We vary the pressure for GeSn5C4 (R3m). The goal is a mean nearest-neighbour distance of 2.10 Å, within 0.01 Å. The calculations use LDA in CP2K. The calculations can be done only at 0, 5, 10, 15 and 20 GPa.

At 0 GPa, the first run gives 2.20 Å. So far the result is too high. Since pressure usually brings the atoms closer together, we move to 10 GPa. The result is 2.15 Å. A straight line through the last two runs reaches the target at about 20.0 GPa. The nearest available setting is 20 GPa. It gives 2.11 Å. The tolerance is met. The search took three runs in total.

Every run from this section appears in the following table. The rows follow the order of the runs.

| pressure (GPa) | mean nearest-neighbour distance (Å) |
|---|---|
| 0 | 2.20 |
| 10 | 2.15 |
| 20 | 2.11 |